Finding the pressure that gives KNaZn2F6 (Fm-3m) a chosen minimum direct gap

For KNaZn2F6 (Fm-3m), the question is at which pressure the minimum direct gap reaches 3.723 eV, within 0.010 eV. Calculations with PBE in ABINIT answer it one run at a time. Only the following settings can be computed: 0, 3, 6, 9 and 12 GPa.

The search opens at 9 GPa, with a result of 3.837 eV.
Since the result lies above the target and one run says nothing about the trend, a second run follows at 6 GPa. The result is 3.787 eV.
A linear estimate from the last two runs puts the target near 2.2 GPa. The nearest setting we can use is 3 GPa, and it yields 3.728 eV.
That result lies within the tolerance, and the search ends here, after three runs.